Selecting from crystals of the Cu3Au type by minimum optical phonon frequency

Target: minimum optical phonon frequency of 97.5 cm⁻¹ ± 3.0 cm⁻¹ among 10 crystals of the Cu3Au type. Candidates are calculated one by one with MACE-MPA-0 in MACE 0.3.16.

The candidates and their mean nearest-neighbour distances, as found in earlier calculations, are as follows.

```
candidate  mean nearest-neighbour distance (Å)
NiMo3                                     2.73
LuIn3                                     3.25
InCu3                                     2.73
FePt3                                     2.77
Zr3Ag                                     3.11
LuAl3                                     2.97
LuGa3                                     2.98
AgPb3                                     3.42
NbZn3                                     2.79
GaCu3                                     2.62
```

In earlier results for crystals of the Cu3Au type, mean nearest-neighbour distance and minimum optical phonon frequency mostly move in opposite directions: a larger mean nearest-neighbour distance goes with a lower minimum optical phonon frequency. The next candidate is chosen on that basis. First candidate: FePt3, minimum optical phonon frequency 116.1 cm⁻¹. Above target. Next is LuAl3, with a larger mean nearest-neighbour distance of 2.97 Å: 168.5 cm⁻¹. The result for LuAl3 moved away from the target, against the rule of thumb. Mean nearest-neighbour distance is not all that counts. The search continues. To bring the value down, AgPb3 is chosen for its larger mean nearest-neighbour distance (3.42 Å). Result: 31.9 cm⁻¹. A straight line through the last two results puts the target at a mean nearest-neighbour distance of about 3.20 Å. Nearest remaining: LuIn3 (3.25 Å), which gives 82.5 cm⁻¹. Linear estimate: target near mean nearest-neighbour distance 3.20 Å. Zr3Ag, at 3.11 Å, is closest among those left and gives 99.7 cm⁻¹. This crystal is the one that was looked for, and the search ends.